# Choice of thickness of a film with (10-10) faces for a target work function in CuAuSb2 (P-3m1)

Task: find the thickness of a film with (10-10) faces that brings the work function of CuAuSb2 (P-3m1) to 4.44 eV (tolerance 0.01 eV). Method: PBEsol, program: Quantum ESPRESSO. The calculations are restricted to the settings 3.7, 7.4, 11.1 and 14.9 Å.

At 11.1 Å, the first run yields 4.42 eV. The value is too low, and the direction is not yet known. A second run at 14.9 Å gives 4.44 eV. The tolerance is met, so no further run is needed.